Problem: at which biaxial strain in the (0001) plane does the mean nearest-neighbour distance of Ga2PN (P3m1) reach 2.0817 Å, within 0.0010 Å? We answer this with PET-OMat-S calculations in UPET 0.3.1. Calculations are available only at the following settings: -3, -2, -1 and 0 %.

The first run, at 0 %, gives 2.0913 Å. Recall that stretching a crystal usually moves its atoms apart. The value so far being too high, the next run takes -1 %, and the result is 2.0847 Å. The direction was right, the distance too short. Going on to -2 % yields 2.0791 Å. No setting meets the target of 2.0817 Å. Its value falls between the results for -2 % and -1 %, which are neighbours, but both miss it. Of the two, -2 % comes closest at 2.0791 Å, and linear interpolation places the target at about -1.5 %.